Using VASP 6.6.1 and PBE, a series of runs was performed on In2Au3 (P-3m1) to locate the biaxial strain in the (0001) plane at which its volume per atom equals 22.273 Å³ within 0.040 Å³. The setting may take the values -1, 0, +1 and +2 % and no others.

At +2 %, the initial calculation yields 22.593 Å³. The result up to this point is too high. Given that stretching a crystal usually gives it more volume, the setting +1 % is taken next, and it gives 22.295 Å³. The result is within the tolerance, so no further runs are needed. The search required two runs in total.